For Ge2Sn (P3m1), the biaxial strain in the (0001) plane is sought that yields a density of 5.52 g/cm³, with a tolerance of 0.01 g/cm³. Answers are obtained from GFN1-xTB calculations carried out with tblite 0.8.0. The available runs are restricted to settings of -2.25, -1.5, -0.75 and 0 %.

A first calculation is made at 0 %, giving 5.43 g/cm³. The current value is too low. As stretching a crystal usually lowers its density, the appropriate next setting is -1.5 %, for which the calculation returned 5.52 g/cm³. The result agrees with the target of 5.52 g/cm³ within the tolerance, which concludes the search.